## Screening crystals that contain silicon by minimum direct gap

Here, 12 crystals that contain silicon are candidates. One of them should have a minimum direct gap of 2.98 eV, within 0.20 eV. The candidates are calculated one by one with HSEsol, using VASP 6.6.1. A separate method, PBE, was used earlier to relax the structures.

The table below gives the known mean atomic mass of every candidate.

| candidate | mean atomic mass (u) |
|---|---|
| MgSiO3 (R3c) | 20.08 |
| SiGe3 (P6_3mc) | 61.49 |
| ZrSiO4 (P2) | 30.55 |
| Si2SnO6 (C222) | 30.10 |
| TiSi2C3 (I-4m2) | 23.34 |
| TiPtSi (half-Heusler) | 90.34 |
| Si3SnC4 (R3m) | 31.38 |
| BaTiSi3O9 (P-6c2) | 29.53 |
| SiSn3O8 (Immm) | 42.68 |
| SiGe (P-6m2) | 50.36 |
| Si2Ge3Sn7 (P3m1) | 92.09 |
| ZrSi2O6 (C222) | 27.04 |

It has been found for crystals that contain silicon that, where the mean atomic mass is higher, the minimum direct gap is mostly smaller. This guides the search.

The first candidate is SiGe3. Its minimum direct gap comes out as 0.69 eV.

The result is too low. A lower mean atomic mass is therefore sought. SiSn3O8 is chosen (42.68 u), and it gives 2.87 eV.

This crystal is accordingly the one looked for, and no further crystals are examined.